This section seeks the biaxial strain in the (001) plane that brings the volume per atom of SiGeO4 (P2_1) to 14.658 Å³ within 0.040 Å³, using a series of LDA calculations in VASP 6.6.1. The set of settings at which calculations were possible is limited to 0, +1, +2 and +3 %.

At 0 %, the initial run yields 13.816 Å³.

The search has so far produced a value that is too low. As stretching a crystal usually gives it more volume, the next run is made at +1 %, which returns 14.076 Å³.

A straight line through the last two results reaches the target at about +3.2 %. The nearest available setting is +3 %, which gives 14.648 Å³.

This value meets the target of 14.658 Å³ within the tolerance, so no further runs are required.

All of the calculations mentioned in the preceding paragraphs are summarised below in chronological order.

```
strain (%)  volume per atom (Å³)
0                         13.816
1                         14.076
3                         14.648
```